### Which of the crystals that contain tellurium has the band gap I want?

Using HSE06@PBE in GPAW, I searched 10 crystals that contain tellurium for a band gap of 2.26 eV, within 0.05 eV, one calculation at a time. The structures themselves come from an earlier relaxation with PBE.

The mean atomic mass is already known for all candidates, as listed here:

```
candidate  structure  mean atomic mass (u)
Pb2TeSe         R-3m                   155
Cd4TeSe2S         Cm                    96
Pb2TeS          C2/m                   144
K6ZnTe4       P6_3mc                    74
GaTlTeSe      P4/mbm                   120
MoTe3O12        P4/m                    42
CsInTeSe        Fmmm                   114
BeCdHgTe3       P3m1                   117
MgCd3Te4        P3m1                   109
InTe            Pnnm                   121
```

Among crystals that contain tellurium, earlier results suggest that a higher mean atomic mass mostly goes with a smaller band gap. That gave me a way to choose.

The search opens with Pb2TeSe, whose band gap turns out to be 0.94 eV.

That is too low, so next comes a crystal with a lower mean atomic mass: K6ZnTe4, with 74 u. It gives 2.29 eV.

With this, the search is over: this crystal is the one I was after.